**A target ionisation energy among films with (100) faces**

The task is to find which of 12 films with (100) faces has an ionisation energy of 5.577 eV, within 0.200 eV. The ionisation energy is calculated for one candidate at a time, with PBEsol in SIESTA. All structures had been relaxed with PBE before the properties were calculated with a different method. For reference, the table lists the band gap of each candidate, taken from earlier calculations.

```
candidate         crystal structure                    film  band gap (eV)
Al4Ga2As3P3(100)                  –   8 Å, P at the surface          1.183
Sr2HfSnO6(100)                 I4/m                  11.5 Å          2.572
Zn4CdSe5(100)                 I-4m2                   4.1 Å          2.410
YInN2(100)                   P4/nmm                   6.9 Å          0.258
Al2GaIn2Sb5(100)               Imm2                   4.5 Å          1.271
Al2GaAs3(100)                     –  8 Å, As at the surface          1.132
AlGaWO6(100)                P-42_1m                   6.9 Å          1.868
ZrTiO4(100)                    C2/m                  15.4 Å          1.859
MgNb2O6(100)                P-42_1m                   9.5 Å          2.968
ZrGeO4(100)                   I-4m2                   3.9 Å          3.017
Sr4Bi2O(100)                 I4/mmm                   5.1 Å          1.054
Al6Sb2AsP3(100)                  C2                  18.4 Å          0.685
```

For films with (100) faces, earlier results indicate that the band gap and the ionisation energy mostly rise together, with a larger band gap going with a higher ionisation energy. We let this guide the search.

The first candidate is ZrGeO4(100), whose ionisation energy comes out at 7.664 eV.

The value is too high. A smaller band gap should help, so we take ZrTiO4(100), whose band gap is 1.859 eV, and obtain 5.851 eV.

The result is too high, so we pick Al2GaIn2Sb5(100), which has a smaller band gap of 1.271 eV. Its calculation gives 4.904 eV.

After three runs, the search stops without finding the crystal it was meant to find. The rule behind the search and the values obtained so far place the wanted band gap between 1.271 eV and 1.859 eV, but no remaining candidate has a band gap in that range. Of the crystals computed, ZrTiO4(100) came closest, with 5.851 eV.